For AlCuTe2 (I-42d), the volume per atom should reach 28.1 Å³, within 0.1 Å³. The task is to find the biaxial strain in the (001) plane at which this happens. Each run is an HSE06 calculation in VASP. The calculations can only be done at -3, -1.5, 0, +1.5 and +3 %.

At −3 %, the first run gives 26.8 Å³. So far the result is too low. Since stretching a crystal usually gives it more volume, the next setting should be 0 %. The run with 0 % gives 27.7 Å³.

A linear estimate from the last two runs puts the target near +1.3 %. The closest setting I can use is +1.5 %. The result there is 28.0 Å³. This value is close enough to 28.1 Å³. No further runs are needed.